# Matching a wanted ionisation energy across films with (110) faces

Calculations with LDA in VASP, one candidate at a time, look for an ionisation energy of 5.4 eV within 0.2 eV among 12 films with (110) faces. Prior structure relaxation: PBE.

Earlier calculations give the band gap of each candidate:

| candidate | crystal structure | film | band gap (eV) |
|---|---|---|---|
| Ga2Ag2TeS3(110) | – | 8 Å, Te at the surface | 1.56 |
| GaP(110) | zinc blende | 9.7 Å | 0.93 |
| Pb2SeS(110) | P4/mmm | 6.1 Å | 1.32 |
| SiO2(110) | C222_1 | 4.4 Å | 5.27 |
| PbSnS2(110) | Pmc2_1 | 14.8 Å | 1.14 |
| GaAs(110) | zinc blende | 10.2 Å | 0.73 |
| Ca3BN3(110) | P4/mmm | 12.6 Å | 0.66 |
| SnSiO4(110) | C222_1 | 15.8 Å | 2.41 |
| GaN(110) | zinc blende | 6.4 Å | 1.47 |
| AlCuS2(110) | I-42d | 9.4 Å | 1.50 |
| ZnSe2(110) | Pa-3 | 6.7 Å | 0.63 |
| Si3GeC2(110) | C222_1 | 9.1 Å | 0.47 |

Previous results for films with (110) faces mostly pair a larger band gap with a higher ionisation energy, and candidates are chosen accordingly.

1. For GaN(110), the first candidate, ionisation energy is 6.1 eV.
2. The result is too high, which points to a smaller band gap. The next candidate is therefore GaAs(110), with a band gap of 0.73 eV, and it gives 5.1 eV.
3. The last two results, joined linearly, point to a band gap of about 0.95 eV. Of those left, GaP(110) is closest (0.93 eV). Result 5.5 eV.

This crystal is the one looked for, and the search ends here.